### Strain along [010] under uniaxial stress as a control on the maximum zone-centre phonon frequency without LO shift of HfPtSe2S2 (Pm)

Using PBE+D3(BJ) in VASP 6.6.1, we look for the strain along [010] under uniaxial stress that brings the maximum zone-centre phonon frequency without LO shift of HfPtSe2S2 (Pm) to 330.3 cm⁻¹, allowing a tolerance of 0.6 cm⁻¹. Calculations are available only at the following settings: -3, -2, -1 and 0 %.

At -2 %, the initial run returns 334.1 cm⁻¹.

Being above the target, this result calls for a second run to fix the direction. At -3 %, the value is 337.8 cm⁻¹.

A linear estimate from the last two results places the target near -1.0 %. We therefore run at -1 %, the closest available setting, and obtain 330.5 cm⁻¹.

The value falls within the tolerance, and the search stops here, having used three runs.